At which pressure does the lattice parameter a of HfNb3N4 (R-3m) reach 3.0910 Å, within 0.0010 Å? PBEsol calculations in Quantum ESPRESSO 7.5 answer this. Only the settings 0, 2, 4, 6 and 8 GPa can be computed.

At 2 GPa, the first run yields 3.1093 Å. The current value is too high, and pressure usually shortens the lattice parameters. This points to 6 GPa as the next setting. It gives 3.0966 Å.

The linear estimate from the last two runs is about 7.8 GPa. The closest setting available is 8 GPa, which gives 3.0908 Å. The value falls within the tolerance, and no further runs are needed.